**Searching over the strain along [001] under uniaxial stress to reach a target transverse strain for ZrGeTe (P4/nmm)**

The task was to find the strain along [001] under uniaxial stress that brought the transverse strain of ZrGeTe (P4/nmm) to −0.899 %, within 0.070 %. Each run was an LDA calculation done in CP2K. We could only run calculations at -2.4, -1.2, +1.2 and +2.4 %, so we limited the search to these settings.

The first run, at −1.2 %, gave 0.286 %. At this point the value was too high. We knew that a crystal that is stretched in one direction usually shrinks across it, so we chose +2.4 % as the next setting, on the side that this pointed to. It gave −0.854 %. This met the target of −0.899 % within the tolerance, so we stopped.